# A target elastic constant C44 among crystals of space group R3m

This search goes through 16 crystals of space group R3m one at a time, calculating the elastic constant C44 with MACE-MPA-0 in MACE, until one reaches 124.78 GPa within 4.00 GPa.

The table gives the volume per atom of each candidate, taken from earlier calculations.

| candidate | volume per atom (Å³) |
|---|---|
| PtPbTeS | 24.3 |
| Al2Ga2AsP3 | 21.4 |
| ZnRuAs2 | 22.0 |
| Ti2NiPtGe2 | 16.7 |
| Ta2Co9W | 12.0 |
| YSc2Al2N5 | 10.9 |
| Al4Sb2AsP | 25.5 |
| In4SbP2N | 25.8 |
| GeSb7 | 31.3 |
| Ni2Cu3AgSn2 | 14.8 |
| RbLuAsI | 34.5 |
| Al2CS | 15.6 |
| Ge3Sn2Te4Se | 29.5 |
| Al5Sb2P3 | 23.9 |
| GaInP2 | 23.9 |
| Ti2CoCuSb2 | 17.5 |

Earlier results for crystals of space group R3m suggest that the elastic constant C44 is mostly lower where the volume per atom is larger, and the search uses this as a guide.

Starting with Al5Sb2P3, we obtain 29.98 GPa. Below the target, hence a smaller volume per atom: YSc2Al2N5, with 10.9 Å³, gives 123.51 GPa. That identifies the crystal sought, and no further candidates are needed.